I wanted to know at which biaxial strain in the (010) plane the volume per atom of SnS (Pnma) reaches 26.27 Å³, within 0.09 Å³. I answered this with calculations using r2SCAN in the unnamed plane-wave code. The answer has to come from runs at -2.4, -1.2, 0, +1.2 and +2.4 %, as I cannot run at any other setting.

At -1.2 %, the first run gives 25.11 Å³. The current value is too low. From physics, stretching a crystal usually gives it more volume. The next setting is therefore 0 %, and there the value is 25.53 Å³. Taking the last two runs and joining them by a straight line gives about +2.1 % for the target. Running +2.4 %, the closest available, gives 26.47 Å³. Since the target falls between the results at 0 % and +2.4 %, the next run was at +1.2 %, between the two. The result is 26.00 Å³. Neither +1.2 % nor +2.4 % gives a result within the tolerance, although 26.27 Å³ lies between the two, and no setting lies between them. I report +2.4 % as the closest, at 26.47 Å³. A straight line through both results meets 26.27 Å³ at about +1.9 %.